The task is to find a crystal with a volume per atom of 9.0 Å³, within 0.7 Å³, among 12 crystals that contain magnesium. The volume per atom of each candidate is computed separately with PBEsol in GPAW 26.7.0. Known values of the mean atomic mass for the candidates are as follows.

| candidate | structure | mean atomic mass (u) |
|---|---|---|
| Ba2MgGe2O7 | P-42_1m | 46.4 |
| MgSc2Al | Heusler | 35.3 |
| SrMgSe2 | P4/mmm | 67.5 |
| MgZn3S4 | P-43m | 43.6 |
| Mg5Ag3 | Amm2 | 55.6 |
| MgZnCo4O8 | F-43m | 32.4 |
| MgCdO2 | Cm | 42.2 |
| MgPb | WC type | 115.8 |
| MgO2 | Pa-3 | 18.8 |
| MgZrInRu | P4mm | 82.9 |
| Cs3MgBr5 | I4/mcm | 91.4 |
| Mg4SiSnO8 | F-43m | 26.6 |

Among crystals that contain magnesium, a higher mean atomic mass mostly goes with a larger volume per atom, according to earlier results. The search uses this rule.

The first candidate is Ba2MgGe2O7. Its volume per atom comes out as 16.3 Å³. This result is too high. A crystal with a lower mean atomic mass is tried next. That is MgO2, with a mean atomic mass of 18.8 u. It gives 9.5 Å³. The search therefore ends with this crystal.